With r2SCAN in the unnamed code, 12 crystals that contain germanium are calculated one at a time until a volume per atom within 0.800 Å³ of 9.665 Å³ is found. Already available for all candidates is the mean atomic mass, tabulated below.

```
candidate,structure,mean atomic mass (u)
MgGeN2,I-42d,31.2
GeSnO2,R-3m,55.8
V3GeN,Cmcm,47.9
SiGeN2O,Cc,28.9
HfRu2Ge,P4/mmm,113.3
ZnGeO3,Pnma,37.2
ScGeBiTe2S2,Pmm2,92.3
Si2GeN4,I-42d,26.4
Si3GeSn2,F222,65.7
CaGeSnPb5O2,Amm2,129.9
Rh2SiGe,Pmc2_1,76.6
Ge4SnPb3,I-42m,128.9
```

For crystals that contain germanium, previous results show that the volume per atom is mostly larger where the mean atomic mass is higher. The next candidate is chosen with this in mind. The search starts with Rh2SiGe, which gives 14.340 Å³. Since the value lies above the target, GeSnO2 is chosen for its lower mean atomic mass of 55.8 u. Its result is 14.714 Å³. The result for GeSnO2 moved away from the target, contrary to the working rule, so the mean atomic mass is not all that counts. The search continues. Since the value lies above the target, SiGeN2O is chosen for its lower mean atomic mass of 28.9 u. Its result is 12.815 Å³. Above target. Next: Si2GeN4, lower mean atomic mass (26.4 u). Result: 10.095 Å³. The result matches the target of 9.665 Å³, so this crystal is the one looked for, found after four runs.